We search 8 crystals of space group P4/nmm that contain sulfur for one with a linear thermal expansion coefficient at 300 K of 28.06 ×10⁻⁶/K, within 0.80 ×10⁻⁶/K. One candidate at a time is calculated with PBEsol in VASP.

The following table gives the shear modulus of the candidates, taken from earlier calculations.

```json
[
  {"candidate": "HfGeS", "shear modulus (GPa)": 91.68},
  {"candidate": "RbLiS", "shear modulus (GPa)": 16.78},
  {"candidate": "BaCuSF", "shear modulus (GPa)": 32.49},
  {"candidate": "BaAgSF", "shear modulus (GPa)": 28.66},
  {"candidate": "KLiS", "shear modulus (GPa)": 19.16},
  {"candidate": "ZrSiS", "shear modulus (GPa)": 95.68},
  {"candidate": "HfSiS", "shear modulus (GPa)": 104.09},
  {"candidate": "NaLiS", "shear modulus (GPa)": 25.07}
]
```

Earlier results for crystals of space group P4/nmm that contain sulfur show that those with a higher shear modulus mostly have a smaller linear thermal expansion coefficient at 300 K. This rule guides the choice of the next candidate. First, BaCuSF is calculated. The result is a linear thermal expansion coefficient at 300 K of 21.51 ×10⁻⁶/K. Too low. Following the rule of thumb, we pick RbLiS, with a lower shear modulus of 16.78 GPa. The result is 27.60 ×10⁻⁶/K. This matches the target of 28.06 ×10⁻⁶/K within the tolerance, so this crystal is the one we are looking for.